Matching a target maximum zone-centre phonon frequency without LO shift within crystals that contain bismuth

I want to find which of 10 crystals that contain bismuth has a maximum zone-centre phonon frequency without LO shift of 934 cm⁻¹, within 20 cm⁻¹. I calculate the maximum zone-centre phonon frequency without LO shift one candidate at a time with PET-MAD-S 1.6+D3(BJ) in UPET 0.3.1.

From earlier calculations I already have the mean nearest-neighbour distance for every candidate, listed below.

<table>
<tr><th>candidate</th><th>structure</th><th>mean nearest-neighbour distance (Å)</th></tr>
<tr><td>Bi2Sb2Te5S</td><td>Pm</td><td>2.942</td></tr>
<tr><td>BiSb3Te3Se3</td><td>Pm</td><td>2.902</td></tr>
<tr><td>BiSbTe3</td><td>R3m</td><td>3.056</td></tr>
<tr><td>CaAlBiO</td><td>P6_3mc</td><td>2.160</td></tr>
<tr><td>BiTeCl</td><td>P6_3mc</td><td>2.990</td></tr>
<tr><td>AgBiPCl</td><td>R3m</td><td>2.729</td></tr>
<tr><td>Bi2Sb2Te5Se</td><td>C2/m</td><td>3.017</td></tr>
<tr><td>BiTeBr</td><td>P6_3mc</td><td>3.048</td></tr>
<tr><td>LiBiCl4</td><td>C2/m</td><td>2.630</td></tr>
<tr><td>LiMoBiO6</td><td>Imma</td><td>1.997</td></tr>
</table>

I rely on a trend seen in earlier results for crystals that contain bismuth: those with a larger mean nearest-neighbour distance mostly have a lower maximum zone-centre phonon frequency without LO shift.

1. My first calculation is for Bi2Sb2Te5Se. The result is 168 cm⁻¹.
2. The result is too low. Next is LiMoBiO6, whose mean nearest-neighbour distance is smaller at 1.997 Å, and it gives 927 cm⁻¹.

So this is the one, found after two runs.